# Target lattice parameter a for WMo7N8 (Cm): search over the pressure

For WMo7N8 (Cm), the pressure is to be found at which the lattice parameter a comes to 10.0228 Å, with a tolerance of 0.0090 Å. The runs are done with revPBE in SIESTA 5.4.2. Runs may be carried out at 0, 3, 6 and 9 GPa, and at no other settings.

First, 3 GPa is tried. This gives 9.9954 Å.
Because pressure usually shortens the lattice parameters, a value that is too low indicates on which side the next setting should lie. The setting 0 GPa was taken and yielded 10.0381 Å.
Between the neighbouring settings 0 GPa and 3 GPa the target of 10.0228 Å is crossed, yet neither result falls within the tolerance. The best result, 10.0381 Å, was obtained at 0 GPa. If a straight line is drawn between the two results, 10.0228 Å is reached at about 1.1 GPa.